Target: a density of 7.697 g/cm³ (tolerance 0.020 g/cm³) for Fe (bcc), to be reached by adjusting the biaxial strain in the (001) plane. Method EAM, code LAMMPS 22 Jul 2025. No settings other than -3, -1.5, 0, +1.5 and +3 % can be run.

The first run, at 0 %, gives 7.874 g/cm³.

Value too high. The correction follows from the fact that stretching a crystal usually lowers its density, so +3 % is run next and gives 7.708 g/cm³.

This is within the tolerance, and the search ends after two runs.